Among 14 crystals of space group Immm, a crystal with a formation energy of −1.0004 eV/atom within 0.1000 eV/atom is sought. The formation energy is calculated for one candidate at a time, with LDA in GPAW.

Earlier calculations give the mean nearest-neighbour distance of every candidate, as listed in the following table.

```
candidate,mean nearest-neighbour distance (Å)
Si3GeO8,1.775
SiGeSn2O8,1.852
Al2Ni,2.499
VPd2,2.641
TiGeO4,1.811
SiGe3O8,1.823
TiNb2C3,2.170
VNi2,2.461
GaSb,2.802
MgAg2,2.813
Li9BiSb2,2.777
Hf2TiC3,2.220
FeNi4,2.422
Rb2PdTe2,2.995
```

A trend is known from earlier results for crystals of space group Immm: a larger mean nearest-neighbour distance mostly goes with a higher formation energy. It is applied here to guide the choice. The first candidate is Si3GeO8, with a calculated formation energy of −2.7890 eV/atom. With the result too low, Al2Ni is calculated next, as its mean nearest-neighbour distance of 2.499 Å is larger. The value obtained is −0.4101 eV/atom. A straight-line estimate through the last two results gives a mean nearest-neighbour distance of about 2.319 Å. The nearest remaining candidate, Hf2TiC3 at 2.220 Å, yields −0.9361 eV/atom. This crystal is therefore the one sought, and the search ends after three runs.